The task is to find the biaxial strain in the (010) plane at which Ga2B3N5 (Cm) has a strain normal to the plane of -0.6 %, within 0.1 %, using PBEsol in VASP 6.6.1. Calculations are available only at -1.5, -0.75, +0.75 and +1.5 %.

Starting at -1.5 %, the value is 0.7 %. So far the result is too high, and a crystal that is stretched in a plane usually gets thinner across it. The search therefore continues with +0.75 %, giving -0.3 %.

A straight line through the last two runs reaches the target at about +1.42 %. The nearest available setting, +1.5 %, gives -0.6 %. That lies close enough to the target of -0.6 %, and the search stops here.